The target is a mean nearest-neighbour distance of 2.641 Å for NaInS2 (R-3m), with a tolerance of 0.003 Å. The setting varied is the share of In replaced by Sc. Each run uses PBEsol in VASP. Runs were possible only at the settings 0, 33.3, 66.7 and 100 %.

Run one is at 66.7 %, with a result of 2.652 Å.

The value is too high. A single run cannot show the trend, so we also run at 33.3 %. That gives 2.669 Å.

A straight line through the last two runs reaches the target at about 88 %. The nearest available setting is 100 %. It gives 2.642 Å.

The tolerance is met, and the search stops after three runs.

The following table repeats each run from the text above in sequence.

| share replaced (%) | mean nearest-neighbour distance (Å) |
|---|---|
| 66.7 | 2.652 |
| 33.3 | 2.669 |
| 100 | 2.642 |